Locating the biaxial strain in the (010) plane at which In7As2P3N2 (Cm) reaches a set density

The question for In7As2P3N2 (Cm) is which biaxial strain in the (010) plane gives a density of 5.575 g/cm³ within 0.006 g/cm³. Runs with MACE-MPA-0+D3(BJ) in MACE 0.3.16 settle it. The setting can take the values -1.5, -1, -0.5 and 0 %, and runs at intermediate settings are not possible.

At 0 %, the first result is 5.525 g/cm³. Setting −1 % is tried next and gives 5.587 g/cm³. The choice follows from the last result being too low, since stretching a crystal usually lowers its density. The target lies between the results at −1 % and 0 %, so we run at −0.5 %, which lies between them. It gives 5.556 g/cm³. Neither −1 % nor −0.5 % meets the tolerance, although the target of 5.575 g/cm³ lies between their results and the two settings are neighbours. The closest result is 5.587 g/cm³, from −1 %. Drawing a straight line between both results gives about −0.81 % for the target.